We want to find the biaxial strain in the (0001) plane at which NbWSiC (R3m) has a mean nearest-neighbour distance of 2.2732 Å, give or take 0.0008 Å. To find it, we run PBE in CP2K 2026.2. The set of possible runs is limited to 0, +1.2, +2.4 and +3.6 %.

So first we try +2.4 %. That gives 2.2830 Å. The value so far is too high. We know that stretching a crystal usually moves its atoms apart, so the next setting should lie on the side that corrects this. That points to +1.2 %, which gives 2.2773 Å. A linear estimate from the last two points puts the target near +0.3 %. So we go to 0 %, the closest available setting, and get 2.2732 Å. That meets the target of 2.2732 Å within the tolerance. The search took three runs in total.